The shear strain between [110] and [001] is sought at which the minimum optical phonon frequency of CaF2 (fluorite) comes to 233.30 cm⁻¹, within 0.90 cm⁻¹. The minimum optical phonon frequency is calculated with HSE06 in VASP. Given: calculations can be carried out at 0, +1.12, +2.25 and +3.38 % and at no intermediate or further setting.

First result, at 0 %, is 250.11 cm⁻¹. Since the first run already sat at an end of the range and came out too high, every remaining candidate lies on one side of it. Next: +1.12 %. Result: 244.50 cm⁻¹.

The last two runs, joined by a straight line, put the target near +3.4 %. Run at +3.38 %, the closest available: 232.96 cm⁻¹. This is within the tolerance, and the search ends.